Target: a density of 5.47 g/cm³ ± 0.02 g/cm³ for Zn3CdTe2Se2 (Pm). The setting varied is biaxial strain in the (001) plane, and each run is an r2SCAN calculation in VASP. The available settings are limited to -2.4, -1.2, 0, +1.2 and +2.4 %.

At 0 %, the starting point, the result is 5.56 g/cm³. The value so far is too high. Since stretching a crystal usually lowers its density, the next run used +1.2 %, which gave 5.47 g/cm³. This meets the target within the tolerance, and the search finished after two runs.